I had 11 films with (110) faces and wanted one with an electron affinity of 1.281 eV, give or take 0.100 eV. Using LDA in SIESTA 5.4.2, I calculated the electron affinity for one candidate after another. For each candidate, the band gap is known from earlier calculations. Here are the values.

| candidate | crystal structure | film | band gap (eV) |
|---|---|---|---|
| NaH(110) | rock salt | 10.2 Å | 2.8 |
| CdSe(110) | zinc blende | 8.6 Å | 1.5 |
| ScInN2(110) | P4/mmm | 9.2 Å | 0.2 |
| Zr2Sn3O10(110) | – | 7 Å, Zr at the surface | 1.8 |
| InN(110) | zinc blende | 10.6 Å | 0.5 |
| SnC(110) | zinc blende | 7.1 Å, H-capped | 2.2 |
| Hg3TeS2(110) | – | 7 Å, S at the surface | 0.5 |
| Cs5I2Cl3(110) | – | 14 Å, I at the surface | 3.4 |
| BaSrTe2(110) | – | 9 Å, Ba at the surface | 1.9 |
| CdS(110) | zinc blende | 14.4 Å | 1.6 |
| SrSe(110) | rock salt | 15.4 Å | 1.8 |

For films with (110) faces, earlier results show a clear tendency: a larger band gap mostly comes with a smaller electron affinity. I let this guide the choice.

I began with ScInN2(110) and got 3.824 eV. That is too high, so next comes a crystal with a larger band gap: BaSrTe2(110), with 1.9 eV. It gives 2.003 eV. By a straight line through the last two points, the target should lie at a band gap near 2.6 eV. I chose NaH(110) (2.8 eV) and got 1.331 eV. So this is the crystal the search was meant to find.